Finding a target volume per atom among crystals of three elements

The task: find, among 12 crystals of three elements, a crystal whose volume per atom equals 11.28 Å³ to within 0.70 Å³. PBEsol calculations in SIESTA 5.4.2 handle one candidate at a time. We start from the known mean atomic mass of all candidates:

| candidate | structure | mean atomic mass (u) |
|---|---|---|
| SrInBi | P6_3/mmc | 137 |
| Ag2PdSn | P2_1/m | 110 |
| Ge2Se6C | C222 | 70 |
| LiGa2Ag | Heusler | 64 |
| NiCuRh2 | Cm | 82 |
| AgInTe2 | R-3m | 119 |
| Cu3Au2Sn | C2 | 117 |
| In3Au2Bi | R3m | 158 |
| TiNbO4 | Cmmm | 34 |
| Li2PdSe2 | Immm | 56 |
| Zr4CoCu | I422 | 81 |
| BaLu2Ta | P-6m2 | 167 |

We let earlier results guide the choice: for crystals of three elements, the volume per atom is mostly larger where the mean atomic mass is higher.

1. We start with SrInBi, which gives 32.26 Å³.
2. The value lies above the target, so the next candidate has a lower mean atomic mass: TiNbO4 at 34 u, giving 11.03 Å³.

With this the target 11.28 Å³ is reached, and this crystal is our answer. The search uses two runs.